We want to know at which share of I replaced by Br the formation energy of CrI3 (single layer) reaches -0.634 eV/atom, within 0.020 eV/atom. We answer this with PBEsol calculations in GPAW 26.7.0. Runs are available at 0, 16.7, 66.7, 83.3 and 100 % and at no other settings.

The search opens with a run at 16.7 %, which gives -0.679 eV/atom. This is too low. With a single run we cannot tell which direction to move, so a second run is made at 66.7 %. It gives -0.833 eV/atom. Drawing a straight line through the last two points puts the target near 2 %. We run the closest available setting, 0 %, and obtain -0.630 eV/atom. This is within the tolerance, so the search is complete.